### Search over strain along [001] under uniaxial stress for a given Fermi velocity of HfN (rock salt)

This part of the data set records a search for the strain along [001] under uniaxial stress that brings the Fermi velocity of HfN (rock salt) to 10.97 ×10⁵ m/s, to within 0.01 ×10⁵ m/s, using calculations with LDA in FLEUR. Structural relaxation was done in a separate, earlier step with PBE, and the values here were computed on the resulting structures. Runs can be carried out at -3, -2, -1 and 0 % and at no other settings.

The first run, at 0 %, gives 10.85 ×10⁵ m/s. The search began at one end of the settings, where the result turned out too low. Only one direction was left open after that, and the following run, at -2 %, gave 10.92 ×10⁵ m/s. According to a linear estimate based on the last two runs, the target is reached at about -3.4 %. The nearest available setting is -3 %, where the result is 10.97 ×10⁵ m/s. The result falls within the tolerance around the target 10.97 ×10⁵ m/s, which ended the search after three runs.